## A crystal with a set formation energy among crystals of four elements

Candidates: 11 crystals of four elements. Wanted: a formation energy of -3.195 eV/atom, tolerance 0.090 eV/atom. The formation energy is computed candidate by candidate with r2SCAN in VASP. Each candidate's mean atomic mass is known in advance:

| candidate | structure | mean atomic mass (u) |
|---|---|---|
| NaIn2AgSe4 | I-4 | 84.55 |
| KYBr2Cl2 | R3m | 59.79 |
| Hg5PbSe3S3 | Cm | 128.60 |
| Al3GaSbAs3 | Pm | 62.15 |
| Zr2HfGeO8 | Cm | 46.80 |
| CaCu2GeTe4 | I-4 | 93.77 |
| ZrNb3Mo2C3 | P3m1 | 66.43 |
| Cs2LiScCl6 | R-3m | 53.04 |
| Ca2NbBiO6 | I4/m | 47.80 |
| K3NaIn4Te8 | P422 | 101.27 |
| Cd2GeSn2O8 | C2/m | 50.99 |

For crystals of four elements, earlier results link mean atomic mass and formation energy. A higher mean atomic mass mostly means a higher formation energy. The next candidate is chosen on that basis.

The search starts with ZrNb3Mo2C3, which gives -0.477 eV/atom.

That is too high. Next comes a crystal with a lower mean atomic mass: Zr2HfGeO8, at 46.80 u. It gives -3.253 eV/atom.

This crystal fits. The search is complete after two runs.